### Steering SiGeSn2O8 (Cmmm) towards a target minimum direct gap through the pressure

The aim here is to find the pressure at which SiGeSn2O8 (Cmmm) has a minimum direct gap of 1.459 eV, give or take 0.040 eV, using calculations with LDA in GPAW 26.7.0. Each structure had first been relaxed with PBEsol, a separate method from that used for the calculations themselves. The choice is limited, as the calculations can be carried out only at 0, 2, 4 and 8 GPa.

The opening run is made at 0 GPa and returns 1.169 eV. The search began at an extreme setting, and the result came out too low. That leaves settings on one side only. Trying 4 GPa next gives 1.369 eV. The change was in the right direction, though too small. Pushing on to 8 GPa gives 1.560 eV. The search ends without a match. The target of 1.459 eV lies between the results for 4 GPa and 8 GPa, which are neighbouring settings, but neither comes within the tolerance. The closer of the two is 4 GPa, at 1.369 eV, and a straight line between the two results would reach the target at about 5.9 GPa.